### Si3Ge (P-4m2): adjusting the pressure to obtain a set volume per atom

I wanted to know at which pressure the volume per atom of Si3Ge (P-4m2) would come to 19.54 Å³, within 0.06 Å³. This was worked out with PBEsol calculations in GPAW. We were able to run the calculations at 0, 1.5, 3 and 6 GPa and at no other settings.

The search began at 0 GPa, with a result of 20.77 Å³.

At this point the value was too high. From physics, pressure lowers the volume per atom. Following this, 1.5 GPa was run next and gave 20.43 Å³.

A straight line through the last two runs reached the target at about 5.4 GPa. The nearest available setting was 6 GPa, which gave 19.56 Å³.

The result was within the tolerance, and the search ended here after three runs.

For reference, the runs from this section were collected in the following table in the order they were made.

```
pressure (GPa)  volume per atom (Å³)
0                              20.77
1.5                            20.43
6                              19.56
```